The task is to find, among 10 crystals of space group Amm2, one with a density of states near the Fermi level of 0.523 states/eV per atom, within 0.020 states/eV per atom. Candidates are calculated one by one with PBE+D3(BJ) in GPAW. The mean nearest-neighbour distance of every candidate has been calculated before. These values appear in the table.

```
candidate,mean nearest-neighbour distance (Å)
BaZrTe6,3.08
In2W2GeP,2.59
AgSbPCl,2.62
Ru2I3Br3,2.58
CdNiO4,1.96
Ru2Br5Cl,2.45
LaLuTe6,3.10
In2W2PC,2.42
LaYTe6,3.12
SrZrTe6,3.06
```

Earlier work on crystals of space group Amm2 links mean nearest-neighbour distance to density of states near the Fermi level. A larger mean nearest-neighbour distance mostly comes with a lower density of states near the Fermi level. The choice of candidates follows this.

The search begins with SrZrTe6. The result is 0.385 states/eV per atom.

Since the result is too low, the next choice is In2W2GeP, with a smaller mean nearest-neighbour distance of 2.59 Å. The calculation gives 0.486 states/eV per atom.

The last two results, joined by a straight line, suggest a mean nearest-neighbour distance of about 2.42 Å. Next is In2W2PC, whose mean nearest-neighbour distance of 2.42 Å comes nearest. It gives 0.536 states/eV per atom.

Its result lies within the tolerance of the target value, 0.523 states/eV per atom. This crystal is the one sought.